Finding the share of Pt replaced by Pd at which PtS (P4_2/mmc) reaches a target Young's modulus

I ask at which share of Pt replaced by Pd the Young's modulus of PtS (P4_2/mmc) reaches 66.6 GPa, within 2.0 GPa, and answer this with PBEsol calculations in VASP. I could only run calculations at 0, 25, 50, 75 and 100 %, so the answer is restricted to these settings.

I start at 50 % and obtain 74.3 GPa.
The value so far exceeds the target. To find the right direction, I make a second run at 0 % and find 94.4 GPa.
A straight line through the last two runs reaches the target at about 69 %. The nearest available setting is 75 %, which gives 65.7 GPa.
This matches the target of 66.6 GPa within the tolerance, so I stopped the search after three runs.